Among 12 crystals that contain fluorine, a crystal with a minimum direct gap of 2.614 eV, within 0.300 eV, is sought. Each minimum direct gap comes from an r2SCAN+D3(BJ) calculation in GPAW 26.7.0, done one candidate after another. Values of the volume per atom from earlier calculations are collected below for all candidates.

```
candidate   structure  volume per atom (Å³)
AlF3        ReO3 type                11.756
AuBiF4           Cmmm                18.828
BaF2         fluorite                19.682
CsNaF2         P4/mmm                21.826
NaBiF4           R-3m                14.684
BrF3           Cmc2_1                15.698
HgF            I4/mmm                18.013
LiF         rock salt                 8.027
RbBe2BO3F2        R32                12.103
SrPbF4         P4/nmm                16.071
BaCuSeF        P4/nmm                20.135
LiF          wurtzite                 9.812
```

Earlier results for crystals that contain fluorine show that those with a larger volume per atom mostly have a smaller minimum direct gap, and this guides the choice. The search begins with NaBiF4, which gives 4.981 eV. Too high. Next comes HgF, whose volume per atom is larger at 18.013 Å³, and it gives 2.746 eV. The target of 2.614 eV is met by HgF, with 2.746 eV, after two runs.